The task is to find the pressure at which ZrOs2 (P6_3/mmc) has a mean nearest-neighbour distance of 2.704 Å, to within 0.001 Å. The calculations use r2SCAN in VASP 6.6.1. The calculations can be set up for the following settings and no others: 0, 1.5, 3 and 4.5 GPa.

The search begins at 0 GPa, with a result of 2.708 Å. So far the result is too high. We know that pressure usually brings the atoms closer together. This points to 3 GPa as the next setting, which gives 2.699 Å. The linear estimate from the last two runs is about 1.3 GPa. We use the closest setting, 1.5 GPa, and get 2.704 Å. The result lies within the tolerance, and the target of 2.704 Å is met after three runs.